## Finding the pressure at which TiRu (CsCl type) has a given mean nearest-neighbour distance

We want the mean nearest-neighbour distance of TiRu (CsCl type) to be 2.633 Å, within 0.001 Å. The question is which pressure gives this. Calculations with PBEsol in the unnamed plane-wave code answer it. Calculations are available only at 0, 1.5, 3 and 4.5 GPa.

The first setting is 0 GPa. The value there is 2.638 Å. The value so far is too high. We know that pressure usually brings the atoms closer together. So the next setting is 3 GPa, on the side this points to. It gives 2.627 Å. By a linear estimate, the target is reached at about 1.4 GPa. We take 1.5 GPa, the nearest setting. The run gives 2.633 Å. The target of 2.633 Å is reached within the tolerance. The search ends after three runs.

Here are the runs from this exercise, listed in the order they were made.

| pressure (GPa) | mean nearest-neighbour distance (Å) |
|---|---|
| 0 | 2.638 |
| 3 | 2.627 |
| 1.5 | 2.633 |